Among 10 crystals that contain phosphorus, a crystal with a density of 2.3 g/cm³, within 0.1 g/cm³, is sought. Candidates are calculated one after the other with AM05 in SIESTA 5.4.2.

The following table gives the mean atomic mass, already known, for each candidate.

```
candidate          mean atomic mass (u)
In4As3P (P-43m)                   89.38
InP (zinc blende)                 72.90
In2PN (P-4m2)                     68.66
In4AsP3 (Amm2)                    78.39
Al4As3P (Pmm2)                    45.46
Al3GaP4 (Cm)                      34.32
GaSb2AsP2 (Cm)                    75.02
AlP (zinc blende)                 28.98
GaP (zinc blende)                 50.35
GaIn2AsP2 (Cm)                    72.71
```

The selection is guided by a trend seen in earlier results for crystals that contain phosphorus: where the mean atomic mass is higher, the density is mostly higher as well. A first calculation was made for GaSb2AsP2, giving 4.4 g/cm³. Since the result was too high, Al3GaP4 was chosen next for its lower mean atomic mass of 34.32 u. A value of 2.8 g/cm³ was obtained. The last result lies above the target, which points to a crystal with a lower mean atomic mass. AlP, at 28.98 u, produces 2.3 g/cm³. The result matches the target, 2.3 g/cm³, and this crystal is accepted. The search is completed after three runs.